The question is at which share of In replaced by Ga the lattice parameter b of Al2In3Sb5 (Imm2) reaches 22.006 Å, within 0.040 Å. I approached it with PET-OMat-S calculations in UPET. Calculations can only be run at the following settings: 0, 33.3, 66.7 and 100 %.

At 0 %, the calculation gives 22.857 Å. Since the starting point was an extreme setting and the result was too high, the search can only move in one direction. The next candidate is 33.3 %, and it yields 22.566 Å.

Drawing a straight line through the two most recent points puts the target near 97 %, so the next run is at 100 %, the closest setting available, and it yields 22.006 Å. With the result inside the tolerance, the search stops at this point.